At which shear strain between [001] and [100] does the maximum zone-centre phonon frequency without LO shift of TiTaC2 (Pmmn) come to 681.59 cm⁻¹, within 3.00 cm⁻¹? Calculations with PBEsol in the unnamed plane-wave code answer this. Results are available for 0, +1.5, +3 and +4.5 %, and nowhere in between.

The first run, at 0 %, gives 672.05 cm⁻¹. A first run at the edge of the range gave a value that was too low. Because settings remain on one side only, +3 % is tried next. It gives 700.91 cm⁻¹. The last two runs, joined by a straight line, point to about +1.0 %. The nearest setting available is +1.5 %, and it gives 681.41 cm⁻¹. Since this lies within the tolerance of the target, no further runs are needed.